The target was an electron mean free path at 300 K of 24.1 nm for Al3Pt2 (P-3m1), within 0.4 nm, reached by varying the biaxial strain in the (0001) plane. The calculations used PBEsol in the unnamed plane-wave code. Runs were possible only at -3, -1.5, 0, +1.5 and +3 %.

At 0 %, the first run gave 29.4 nm. Too high, but one point did not fix the direction. A second run at +1.5 % gave 27.2 nm. A straight line through the last two runs reached the target at about +3.6 %. The nearest available setting, +3 %, gave 23.9 nm. This was close enough to 24.1 nm to end the search. In total it took three runs.